The question is which of 9 crystals that contain indium reaches a minimum direct gap of 0.37 eV, to within 0.05 eV. Each candidate is calculated separately with LDA, using CP2K.

From earlier calculations, the mean nearest-neighbour distance of every candidate is already known:

| candidate | mean nearest-neighbour distance (Å) |
|---|---|
| YAl2Ga2InSb6 (Cm) | 2.665 |
| Al3GaInSb5 (R3m) | 2.648 |
| ScAl2InS6 (Cm) | 2.342 |
| InSe (P6_3/mmc) | 2.628 |
| CaIn2O4 (spinel) | 2.192 |
| InAlN2 (Pmc2_1) | 1.943 |
| AlInO3 (R3m) | 1.975 |
| Ga4InP5 (Imm2) | 2.355 |
| InBSbP (P3m1) | 2.184 |

Among crystals that contain indium, a larger mean nearest-neighbour distance mostly goes with a smaller minimum direct gap, as earlier results show. We use this to choose among the candidates.

Candidate 1 is ScAl2InS6, with a calculated minimum direct gap of 1.55 eV.

The value exceeds the target, so a crystal with a larger mean nearest-neighbour distance comes next. For YAl2Ga2InSb6, with 2.665 Å, the result is 0.36 eV.

No further crystals need to be checked, because this result is within the tolerance. This crystal is the one that was looked for.